The biaxial strain in the (0001) plane is sought at which the volume per atom of SiC2 (P-3m1) reaches 9.02 Å³, within 0.02 Å³. This is answered by calculations with PBEsol in VASP. Only the settings -1, -0.5, 0, +0.5 and +1 % are available for runs.

At 0 %, a first value of 9.09 Å³ is obtained. -1 % is chosen next. The reason is that the current value is too high and stretching a crystal usually gives it more volume. The run at -1 % gives 8.93 Å³. From a linear estimate, the target is expected near -0.44 %. So -0.5 % is used, as the closest setting. The result is 9.01 Å³. At -0.5 %, 9.01 Å³ is obtained. This meets the target of 9.02 Å³. In all, three runs were made.